Which of the crystals of three elements has the desired electronic permittivity?

Calculations with LDA+U in the unnamed plane-wave code are used to identify which of 9 crystals of three elements reaches an electronic permittivity of 6.91, within 0.08, by taking the candidates one at a time. From earlier calculations, we know the band gap of each candidate. The values are collected in the table below.

| candidate | structure | band gap (eV) |
|---|---|---|
| YAuO2 | P6_3/mmc | 2.5 |
| LiYO2 | P6_3/mmc | 3.4 |
| Sr2TiO4 | I4/mmm | 2.4 |
| MgCdTe2 | Pmc2_1 | 1.5 |
| Sr2SnO4 | Cmce | 3.2 |
| YCuO2 | P6_3/mmc | 3.5 |
| SrTiO3 | cubic perovskite | 2.3 |
| YAgO2 | P6_3/mmc | 2.7 |
| MgTiO3 | cubic perovskite | 1.6 |

For crystals of three elements, earlier results suggest that the band gap and the electronic permittivity tend to move in opposite directions: a larger band gap mostly comes with a lower electronic permittivity. This guides the choice of candidates.

Our first calculation is for SrTiO3, and it returns an electronic permittivity of 5.69. The result falls short of the target. We therefore choose MgCdTe2, with its smaller band gap of 1.5 eV, and the calculation gives 6.93. This crystal is therefore the one the search was looking for.